Calculations with PBEsol in the unnamed plane-wave code are used to answer one question: at which biaxial strain in the (001) plane does MoO3 (P2_1/c) reach a volume per atom of 13.494 Å³, within 0.020 Å³? Only a fixed set of settings can be run: -1, -0.5, 0, +0.5 and +1 %.

We start at +1 %. The result is 13.883 Å³. Here the result is too high. Since stretching a crystal usually gives it more volume, we can tell where to look rather than guess. The next run uses +0.5 %, and it yields 13.748 Å³. A linear estimate from the last two runs puts the target at about -0.44 %. The closest setting we can use is -0.5 %, and it gives 13.506 Å³. That is close enough to 13.494 Å³, and we can stop here.